## Exercise: the pressure that gives ZrTi6PtSi8 (Pm) a chosen volume per atom

At what pressure is the volume per atom of ZrTi6PtSi8 (Pm) equal to 14.43 Å³, within 0.03 Å³? We answer with PBEsol runs in VASP 6.6.1. Only the settings 0, 2.5, 5 and 7.5 GPa can be used for runs.

Start at 0 GPa: the result is 14.87 Å³.

Because pressure lowers the volume per atom, a result that is too high calls for 5 GPa next. It gives 14.42 Å³. Close enough to 14.43 Å³, within the tolerance. Done.